This entry documents a search among 12 crystals of space group R3 that contain oxygen for a density of 7.47 g/cm³ (tolerance 0.10 g/cm³), evaluating candidates individually with LDA in SIESTA. The candidates and their known mean atomic mass are as follows.

```
candidate   mean atomic mass (u)
ZrHfCd2O6                     59
KLiTa2O6                      50
Al3GaO6                       25
LiTaNbAgO6                    48
HfZnGeSnO6                    53
MgZnSn2O6                     42
YGa2InO6                      44
MgZnSi2O6                     24
AlIn3O6                       47
Y2ScAlO6                      35
MgZnGe2O6                     33
LiTa2AgO6                     57
```

Earlier results for crystals of space group R3 that contain oxygen show that those with a higher mean atomic mass mostly have a higher density. This guides the choice of the next candidate.

The search starts with LiTaNbAgO6, which gives 7.25 g/cm³. Since the result is below target, KLiTa2O6 is chosen for its higher mean atomic mass of 50 u. It gives 7.11 g/cm³. The result for KLiTa2O6 moved away from the target, contrary to the rule of thumb. The mean atomic mass therefore does not determine the outcome alone. Since the result is below target, LiTa2AgO6 is chosen for its higher mean atomic mass of 57 u. It gives 8.58 g/cm³. The straight line through the two most recent results reaches the target at a mean atomic mass of about 52 u. HfZnGeSnO6, whose mean atomic mass of 53 u is nearest, yields 7.44 g/cm³. This value lies within the tolerance, which identifies the crystal sought. The search stops after four runs.